**Tuning the band gap of Bi3SbTe4Se2 (Pm) by biaxial strain in the (010) plane**

For Bi3SbTe4Se2 (Pm), the band gap should reach 0.24 eV, give or take 0.01 eV. The setting varied is the biaxial strain in the (010) plane, and each run uses r2SCAN in VASP. Each crystal structure had first been relaxed with HSE06+D3, and these calculations build on that. Runs are available only at the following settings: -2, -1, 0, +1 and +2 %.

A first run at 0 % yields 0.41 eV. Too high so far. To find out which way to move, a second run is done at -2 %, with a result of 0.24 eV. This is close enough to 0.24 eV, so no further runs are needed.